With PBE+U in VASP, 16 crystals of space group Cmcm are calculated one at a time until a volume per atom within 0.8 Å³ of 13.8 Å³ is found. The candidates with their known mean atomic mass are as follows.

```
candidate   mean atomic mass (u)
K2EuIn7                      103
CsGdCdSe3                    107
CsGdHgSe3                    121
SrLiVO4                       30
Eu5Ga3Pt2                    136
V2AlF9                        25
NbFeO3F2                      34
Eu3GaCo3                     100
NaVCoO4                       28
SrFe2Ge2O7                    38
CrInNi2O5                     40
Sr2TaVO7                      47
EuAl10Fe2                     41
MnGaAgO4                      42
CsKMnO3                       46
V2CuAgO6                      37
```

Earlier results for crystals of space group Cmcm show that those with a higher mean atomic mass mostly have a larger volume per atom. This guides the choice of candidates.

Candidate 1: MnGaAgO4. Result: 12.2 Å³. Too low. Moving to a higher mean atomic mass, the search takes Sr2TaVO7, whose mean atomic mass is 47 u, and obtains 13.4 Å³. This is the crystal that was sought, and the search ends.